# Finding the pressure that gives ZrTi3O8 (C2/m) a chosen minimum direct gap

In this search, the setting that changes is the pressure, and the goal is a minimum direct gap of 2.285 eV for ZrTi3O8 (C2/m), within 0.020 eV. All runs use LDA in VASP. Only the following settings can be computed: 0, 3, 6 and 12 GPa.

At 0 GPa, the starting point, the result is 1.921 eV.

The first run already used a setting at one end of the available range, and its result came out too low. That leaves only settings on one side to try, so the next run uses 3 GPa. It gives 1.949 eV.

The direction was right and the step too small. At 6 GPa, further along, the result is 1.992 eV.

Continuing in the same direction, to 12 GPa, gives 2.289 eV, since the previous step had not gone far enough.

With this, the target of 2.285 eV is met within the tolerance, and no further runs are needed.

The runs also allow an interpolated estimate: exactly 2.285 eV at about 11.92 GPa.